For ZnCd3SeS3 (R3m), the biaxial strain in the (10-10) plane is varied until the minimum direct gap is within 0.01 eV of 0.95 eV. The runs use PBEsol in the unnamed plane-wave code. No runs can be made at settings other than 0, +0.8, +1.6 and +2.4 %.

The first run, at 0 %, gives 1.01 eV.

The first run used the setting at one end of the range. Its value was too high. Only settings on one side are left, so +0.8 % is next. It gives 0.95 eV.

This run is within the tolerance. No further settings are tried.